### Finding a target density among crystals of space group P4/nmm that contain sulfur

The task: among 8 crystals of space group P4/nmm that contain sulfur, find a crystal with a density of 8.66 g/cm³, within 0.09 g/cm³. SevenNet with SevenNet-l3i5 calculates one candidate after another. The following table shows the mean atomic mass, known in advance for every candidate.

```
candidate,mean atomic mass (u)
LuS2,80
ZrSO,46
Pb2SeS,131
Sn2SeS,87
LaCuSO,63
Cd2SeS,84
MnCoS,49
ZrPbS,110
```

The choice follows a trend from earlier results for crystals of space group P4/nmm that contain sulfur: those with a higher mean atomic mass mostly have a higher density. The first candidate, MnCoS, gives 5.94 g/cm³. A higher mean atomic mass should raise the value, so we try ZrPbS (110 u) and find 8.60 g/cm³. The crystal thus fulfils the condition, and the search ends after two runs.